**Adjustment of pressure to obtain a prescribed lattice parameter b for Re3B (Cmcm)**

The target is a lattice parameter b of 9.385 Å for Re3B (Cmcm), with an accepted deviation of 0.004 Å. The required pressure is found from a series of PET-OMat-S calculations in UPET. Calculations can be performed only at 0, 3, 6 and 9 GPa.

The first run is made at 0 GPa and gives 9.464 Å. Because pressure usually shortens the lattice parameters and the current value is too high, 3 GPa is chosen for the next run. It yields 9.438 Å.

The last two runs are joined by a straight line, which meets the target at roughly 9.1 GPa. A run at 9 GPa, the nearest available setting, yields 9.387 Å. The search therefore ends, the target of 9.385 Å having been reached within the tolerance after three runs.

The runs described in this section are collected below in the sequence in which they were made.

| pressure (GPa) | b (Å) |
|---|---|
| 0 | 9.464 |
| 3 | 9.438 |
| 9 | 9.387 |